At what share of Ga replaced by Al does the lattice parameter a of Ga4As3N (I-42m) come to 5.421 Å, within 0.003 Å? This is settled by calculations with PBE in VASP. Calculations are available only at 0, 25, 50, 75 and 100 %.

The first run, at 25 %, gives 5.450 Å.

This is too high, and a single run does not show which way to go, so a second run is made at 0 %. It gives 5.466 Å.

A straight line through the last two runs reaches the target at about 70 %. The nearest available setting, 75 %, gives 5.421 Å.

This falls within the tolerance, which concludes the search.

Each run described above appears in the table below, in the order carried out.

```
share replaced (%)  a (Å)
25                  5.450
0                   5.466
75                  5.421
```